# Pressure needed for a chosen lattice parameter a in ScZnInO4 (R3m)

This entry tracks a search for the pressure that brings the lattice parameter a of ScZnInO4 (R3m) to 3.4098 Å, within 0.0020 Å, using MACE-MPA-0 calculations in MACE. Bear in mind that we can only look at 0, 2, 4 and 8 GPa, since those are the settings for which runs can be done here.

The search begins at 0 GPa, which gives 3.4371 Å.

The value so far is too high. Since pressure usually shortens the lattice parameters, the next setting to try is 4 GPa, which gives 3.4102 Å.

That meets the target within the tolerance, which ends the search after two runs.